Pressure required for a target mean nearest-neighbour distance in Sn3PbS4 (R-3m)

This memo describes a search for the pressure at which Sn3PbS4 (R-3m) has a mean nearest-neighbour distance of 2.841 Å, within 0.005 Å. Each run is a calculation with PBE in Quantum ESPRESSO 7.5. The available settings are limited to 0, 1.5, 3, 4.5 and 6 GPa, and no runs are possible between or beyond them.

A first run at 0 GPa gives 2.934 Å. With the result too high, the choice of the next setting follows from the fact that pressure usually brings the atoms closer together. Running 1.5 GPa gives 2.908 Å. The straight line through the last two points crosses the target at about 5.4 GPa. Running at 6 GPa, the closest available setting, gives 2.844 Å. With this result inside the tolerance, the search for 2.841 Å is complete after three runs.